Calculations with LDA in Quantum ESPRESSO 7.5 determine the pressure at which the density of YPtSb (half-Heusler) comes to 9.96 g/cm³, within 0.01 g/cm³. The available settings are limited to 0, 0.5, 1, 1.5 and 2 GPa.

The search starts at 0 GPa, which gives 9.92 g/cm³.

So far the value was too low. The next setting, 0.5 GPa, lies on the side indicated by the fact that pressure raises the density. Its result was 9.96 g/cm³.

The target of 9.96 g/cm³ is met within the tolerance, and the search is complete.